**Search over biaxial strain in the (110) plane for a target minimum direct gap of ZnTe (zinc blende)**

Calculations with FLEUR at the WC level are used to find the biaxial strain in the (110) plane at which ZnTe (zinc blende) has a minimum direct gap of 1.102 eV ± 0.010 eV. Crystal structures were relaxed with PBEsol before these calculations. Calculations are available only at 0, +0.5, +1 and +1.5 %.

At 0 %, the first calculation yields 1.202 eV. The search started at an end of the setting range. That run gave a value above the target, so the remaining candidates all lie on one side of it. +0.5 % is next and gives 1.137 eV.

From the last two points, a straight line predicts the target at about +0.77 %. Running at +1 %, the nearest available value, gives 1.071 eV. Between +0.5 % and +1 %, which are neighbours in the set of settings, the result crosses 1.102 eV without coming within the tolerance. Closest: +1 %, 1.071 eV. Estimated position of 1.102 eV by linear interpolation: about +0.77 %.